## Searching among films that contain arsenic for a target ionisation energy

Among 15 films that contain arsenic, a crystal is sought with an ionisation energy of 5.712 eV, within a tolerance of 0.040 eV. The ionisation energy of each candidate is calculated in turn with r2SCAN, using VASP. Prior to these calculations, all structures were relaxed with PBE. The table below lists the band gap of each candidate, taken from earlier calculations.

| candidate | crystal structure | film | band gap (eV) |
|---|---|---|---|
| Al5As4P(100) | Imm2 | 8.0 Å | 1.6 |
| CuAsS(010) | Pnma | 5.7 Å | 1.1 |
| Al2AsP(11-20) | P3m1 | 6.0 Å | 1.4 |
| Ga3As2N(100) | Imm2 | 3.8 Å | 2.2 |
| AlIn2AsP2(010) | Imm2 | 12.4 Å | 1.6 |
| CdSiAs2(110) | I-42d | 8.5 Å | 1.0 |
| Al2Ga2InAs5(11-20) | R3m | 8.2 Å | 1.4 |
| Ga5As4P(11-20) | R3m | 4.0 Å | 1.9 |
| Mg2As2O7(110) | C2/m | 5.2 Å | 3.8 |
| AlIn2As2P(010) | Cm | 6.3 Å | 0.9 |
| TlAs(110) | zinc blende | 9.0 Å | 0.4 |
| In3SbAsN(11-20) | P3m1 | 8.3 Å | 0.4 |
| Ga5Sb2As2P(100) | Imm2 | 6.3 Å | 0.5 |
| AlIn4As4P(11-20) | R3m | 6.4 Å | 0.8 |
| Ga5As2P3(100) | I-4m2 | 4.0 Å | 2.0 |

For films that contain arsenic, earlier results suggest that a larger band gap usually accompanies a higher ionisation energy, and the candidates are chosen with this in mind.

The search begins with AlIn2AsP2(010), whose ionisation energy is calculated to be 5.424 eV. To raise the result, the search moves to a larger band gap, selecting Ga5As4P(11-20) (1.9 eV). The value obtained is 5.549 eV. The last two results, joined by a straight line, point to a band gap of about 2.3 eV. This is best matched among the remaining candidates by Ga3As2N(100) (2.2 eV), for which the value is 5.697 eV. The result matches the target of 5.712 eV, so this crystal is the one sought.